Finding a target Young's modulus among crystals that contain hafnium

Among 12 crystals that contain hafnium, the search looks for one with a Young's modulus of 53.1 GPa (within 10.0 GPa). Each candidate is calculated separately with PET-OMat-S in UPET 0.3.1.

Previous calculations provide the volume per atom of each candidate. They are summarised in the table below.

```
candidate	structure	volume per atom (Å³)
ZrHf3Ti4Si8	Pm	16.2
Hf2Nb4B2C3	C2	13.2
HfTiFe4	F-43m	13.5
HfNb3CN3	Amm2	11.4
Hf3Al2W3C4	P3m1	13.6
Cs2BaHfS4	P-3m1	31.2
HfTa2Si6	C222	15.2
ZrHfAl4C5	R3m	12.0
Li3Hf2Ir3B	R3m	13.9
Hf6TaB7	C2/m	13.8
CsYHf2O6	P4/mmm	14.1
HfSnS4	Imma	24.0
```

Among crystals that contain hafnium, earlier results suggest that the Young's modulus mostly falls as the volume per atom rises. The search uses this to choose the next candidate.

First, ZrHfAl4C5 is calculated. Its Young's modulus is 314.8 GPa. That is above the target. The next candidate therefore has a larger volume per atom: HfSnS4, at 24.0 Å³, which gives 60.1 GPa. This crystal fits the search, and no further candidates are needed.